# Searching crystals of four elements for a target effective hole mass

This section searches 14 crystals of four elements for an effective hole mass of 7.5 mₑ, with a tolerance of 0.1 mₑ. Each candidate is calculated in turn with LDA using VASP. The structures were taken from an earlier relaxation with r2SCAN. Earlier calculations give the band gap of each candidate, listed in the following table.

| candidate | band gap (eV) |
|---|---|
| SiGeSn4O8 (P3m1) | 1.3 |
| Ba2MgGe2O7 (P-42_1m) | 3.6 |
| Hf2SiGeO8 (Imm2) | 2.4 |
| Y5Sc3In4N12 (I-4m2) | 0.4 |
| K3NaTe2O6 (P-3) | 3.5 |
| Y4Hf3SnO14 (R-3m) | 3.5 |
| TiSi2GeO8 (Immm) | 1.5 |
| Al4GaInAs6 (C222) | 1.1 |
| HfSi2SnO8 (Imm2) | 2.9 |
| Tl2SnPbF6 (P4/mmm) | 0.8 |
| TiSiGe2O8 (Pmmn) | 1.5 |
| Zn2SiSnO6 (R3) | 2.2 |
| YGaIn2N4 (Pm) | 0.6 |
| ZnCd2Te2Se (Imm2) | 0.3 |

Among crystals of four elements, a larger band gap mostly goes with a larger effective hole mass, according to earlier results. The search makes use of this.

The search starts with Tl2SnPbF6, whose effective hole mass comes out as 0.3 mₑ. Too low a value calls for a larger band gap, so Ba2MgGe2O7 (3.6 eV) follows. It gives 7.5 mₑ. This crystal matches the target 7.5 mₑ, so the search stops here after two runs.